## Selecting from films with (010) faces by ionisation energy

Which of 11 films with (010) faces has an ionisation energy of 7.42 eV, within 0.10 eV? The ionisation energy is calculated with r2SCAN in VASP 6.6.1, one candidate at a time. The crystal structures come from an earlier relaxation with PBE.

For each candidate, the band gap is known from earlier calculations:

| candidate | crystal structure | film | band gap (eV) |
|---|---|---|---|
| LiSbSe2(010) | Cm | 11.4 Å | 0.83 |
| BaSeS(010) | Cc | 7.4 Å | 1.36 |
| Pb6SeS5(010) | C2/m | 19.2 Å | 0.51 |
| TeO2(010) | P2_12_12_1 | 10.2 Å | 3.26 |
| CuAsS(010) | Pnma | 5.7 Å | 1.10 |
| TaPO(010) | P2_1/c | 5.7 Å | 0.25 |
| BiSI(010) | Pnma | 6.2 Å | 1.85 |
| Zn2Hg3Te4Se(010) | Cm | 4.5 Å | 1.84 |
| TiSiO4(010) | Pmn2_1 | 9.0 Å | 3.30 |
| GaIn5As6(010) | Cm | 13.0 Å | 0.77 |
| Al5SbAs3P(010) | Imm2 | 4.1 Å | 1.65 |

Among films with (010) faces, a larger band gap mostly goes with a higher ionisation energy, according to earlier results. The search uses this.

Calculated first, Zn2Hg3Te4Se(010) gives 5.50 eV. Too low. Moving to a larger band gap, the next candidate is TiSiO4(010) (3.30 eV), which yields 8.00 eV. By a straight line through the last two points, the target lies at a band gap near 2.96 eV. The closest candidate left, TeO2(010) at 3.26 eV, yields 6.03 eV. After three runs, the search ends without a match. The band gap sought lies between 3.26 eV and 3.30 eV, and none of the remaining candidates has a value there. The nearest was TiSiO4(010)'s, at 8.00 eV.